The aim is to find, among 12 crystals that contain nitrogen, one with a minimum direct gap of 1.484 eV, within 0.100 eV. Candidates are calculated one at a time with rev-vdW-DF2 in VASP. PBEsol was used beforehand to relax the crystal structures. Below, the known mean atomic mass is given for each candidate.

| candidate | mean atomic mass (u) |
|---|---|
| ScAlN2 (R-3m) | 25.0 |
| Ge5SnN8 (Pm) | 42.4 |
| ScIn5N6 (Cm) | 58.6 |
| SiSnN2O (Cc) | 38.2 |
| SiGeN2O (Cc) | 28.9 |
| ScAlInN3 (P3m1) | 38.1 |
| Ge2SnN4 (R3m) | 45.7 |
| ZrSiGeN4 (Cm) | 35.4 |
| Sc2GaN3 (P-3m1) | 33.6 |
| Ge2SiN4 (R3m) | 32.8 |
| GaAlN2 (P3m1) | 31.2 |
| Hf3Ge3N8 (P-6) | 61.8 |

For crystals that contain nitrogen, earlier results indicate that the minimum direct gap is mostly smaller where the mean atomic mass is higher, which informs the choice of candidate. For the first candidate, Ge2SiN4, the result is 1.951 eV. Too high. Next comes ScAlInN3, whose mean atomic mass is higher at 38.1 u, and it gives 2.246 eV. ScAlInN3 moved the result away from the target. Mean atomic mass is evidently not the only factor, and the search continues. Ge2SnN4 follows, as its mean atomic mass of 45.7 u is higher and the last result was too high. The result is 1.000 eV. The last two results, joined by a straight line, suggest a mean atomic mass near 42.7 u. Next is Ge5SnN8 (42.4 u), the closest remaining, with 1.496 eV. The search is complete, since this crystal's result is within the tolerance.